### Finding the pressure that gives CdS (zinc blende) the wanted shortest interatomic distance

For CdS (zinc blende), we want the pressure at which its shortest interatomic distance equals 2.418 Å within 0.010 Å. Runs with PBE in the unnamed plane-wave code settle this. Only the settings -2, -1, 0, 0.9, 2.1, 4.5, 9, 15, 22.5 and 30 GPa were available for the calculations.

At 30 GPa, the first calculation gives 2.330 Å. The value so far is too low. Since pressure usually brings the atoms closer together, the next setting should lie on the side that corrects this, so we try 22.5 GPa, which gives 2.367 Å. Going by a straight line through the last two runs, the target lies at about 12.16 GPa. So the next run is at 15 GPa, the nearest possible setting, which gives 2.413 Å. The result is within the tolerance, so the search is complete after three runs in total.